### Screening crystals of space group Pm that contain nitrogen for a target band gap

9 crystals of space group Pm that contain nitrogen are candidates. Goal: band gap 1.898 eV within 0.080 eV. The band gap of each is computed in turn with PBE in GPAW. Candidates, with mean atomic mass as already known:

| candidate | mean atomic mass (u) |
|---|---|
| TaNb4C2N3 | 61.86 |
| Ti3Si3N8 | 24.28 |
| ScIn2BN4 | 42.68 |
| Hf2Ti2CN | 79.79 |
| Zr3Si3N8 | 33.57 |
| Ta3Nb2VN6 | 71.97 |
| Hf3Si3N8 | 52.27 |
| HfSiGe3SnN8 | 46.80 |
| MgPd3N3F3 | 44.26 |

Among crystals of space group Pm that contain nitrogen, a higher mean atomic mass mostly goes with a smaller band gap, according to earlier results. The search uses this.

Starting with HfSiGe3SnN8, the calculation gives 1.436 eV.

Below target. Zr3Si3N8, whose mean atomic mass is lower at 33.57 u, gives 1.943 eV.

This crystal is the one sought. Search complete.